At which biaxial strain in the (001) plane does the density of IrMoO5 (Amm2) reach 6.607 g/cm³, within 0.010 g/cm³? We answer this with PET-OMat-S calculations in UPET 0.3.1. Settings available for runs: -2.4, -1.6, -0.8 and 0 %. Intermediate values are not covered.

A first run at 0 % yields 6.521 g/cm³. The value so far is too low. Since stretching a crystal usually lowers its density, the next setting is -0.8 %, which gives 6.607 g/cm³. With this result inside the tolerance, the search is complete.